This page records a search for the biaxial strain in the (100) plane that brings the band gap of Cs2ZnCdO3 (Pc) to 0.831 eV (tolerance 0.007 eV), using PBEsol as implemented in Quantum ESPRESSO. Results can be obtained at 0, +1, +2 and +3 %, but not at intermediate or further settings.

The first run, at 0 %, gives 0.878 eV. With the first run at the outermost setting and its value too high, only settings on the opposite side are left to consider. The next run, at +2 %, gives 0.785 eV.

According to a straight line through the last two values, the target should be met at roughly +1.0 %. The run at +1 %, the nearest setting available, gives 0.831 eV. This result is close enough to the target, within the stated tolerance, and the search ends at this point.